We look for the biaxial strain in the (001) plane that brings the in-plane stress of Bi3As5Te6 (Pm) to −0.7 GPa within 0.1 GPa, using r2SCAN in VASP. The set of possible settings consists of -2, -1, +1 and +2 % and nothing in between.

At −2 %, the first calculation yields −1.3 GPa. We know that more stretching needs more tensile stress. With the current value too low, this points to +1 %, which yields 0.6 GPa.

The linear estimate from the last two runs points to about −1.1 %. We run at −1 %, the closest available setting, and obtain −0.7 GPa. We accept this result, since it falls within the tolerance around the target −0.7 GPa. The search ends after three runs.